**The strain along [11-20] under uniaxial stress at which TaS2 (R-3m) reaches a given density**

The task here is to find the strain along [11-20] under uniaxial stress at which the density of TaS2 (R-3m) comes to 7.00 g/cm³, within 0.01 g/cm³. We answer it by calculation with rev-vdW-DF2 in VASP 6.6.1. Only a discrete set of settings can be examined here, namely -3, -2, -1 and 0 %.

We begin at -1 % and obtain 6.97 g/cm³.

The value so far is too low. Since stretching a crystal usually lowers its density, the next setting lies on the side that corrects this, and it is -3 %. It gives 7.06 g/cm³.

By a linear estimate from the two latest runs the target lies at about -1.7 %, so the next run is made at -2 %, the nearest setting available. It gives 7.02 g/cm³.

Between the results for -2 % and -1 %, which are neighbours among the available settings, lies the target of 7.00 g/cm³. Neither result falls within the tolerance, so no setting satisfies the search. The nearer is -2 %, giving 7.02 g/cm³, and a straight line between the two results would reach the target at about -1.6 %.